### Searching among crystals of space group Cmmm that contain oxygen for a given maximum zone-centre phonon frequency without LO shift

The task: find which of 15 crystals of space group Cmmm that contain oxygen reaches a maximum zone-centre phonon frequency without LO shift of 699 cm⁻¹, within 9 cm⁻¹, calculating one candidate at a time with PET-OMat-S in UPET.

Known values of volume per atom from earlier calculations:

```
candidate  volume per atom (Å³)
SiGeO4                      8.9
NbSbO4                     13.9
MgTa2O6                    11.8
HfSiO4                     10.3
Si3SnO8                     9.1
Ta2NiO6                    11.7
BiSbO4                     14.7
TaNb3O8                    12.2
Cu2PbO3                    14.0
TiNbRu2O8                  11.2
BiVO4                      13.3
VCoO4                       9.5
VIr3O8                     10.9
TaV4RuO12                  10.8
Ti3TaO8                    11.1
```

Earlier results for crystals of space group Cmmm that contain oxygen show that those with a larger volume per atom mostly have lower values of maximum zone-centre phonon frequency without LO shift. This guides the choice.

1. The search starts with Ti3TaO8: 731 cm⁻¹.
2. This is above the target. A candidate with a larger volume per atom should help, and Ta2NiO6 has one, at 11.7 Å³. Its result is 860 cm⁻¹.
3. Ta2NiO6 does not follow the rule of thumb: its result is further from the target. Other factors besides the volume per atom play a part, and the search continues. Since the result exceeds the target, the next candidate should have a larger volume per atom. Cu2PbO3, at 14.0 Å³, is selected and yields 547 cm⁻¹.
4. Linear estimate from the last two results: a volume per atom of about 12.9 Å³. Next is BiVO4, nearest at 13.3 Å³, giving 648 cm⁻¹.
5. Too low. Moving to a smaller volume per atom, the next candidate is TaNb3O8 (12.2 Å³), which yields 702 cm⁻¹.

Being close enough to 699 cm⁻¹, this crystal ends the search.